### Search over share of Br replaced by Cl for a target electron affinity of CdGeBr6 (single layer)

Calculations with VASP at the PBE level are used to find the share of Br replaced by Cl at which CdGeBr6 (single layer) has an electron affinity of 5.185 eV ± 0.020 eV. Structure relaxation was carried out with PBEsol prior to the calculations reported here. The permitted settings are 0, 33.3, 66.7 and 100 %. No other values can be requested.

The first run, at 0 %, gives 5.298 eV.

The search started at an end of the setting range. That run gave a value above the target, so the remaining candidates all lie on one side of it. 66.7 % is next and gives 5.051 eV.

A straight line through the last two runs reaches the target at about 31 %. The nearest available setting is 33.3 %, which gives 5.174 eV.

That lies within the tolerance, so no further runs are made.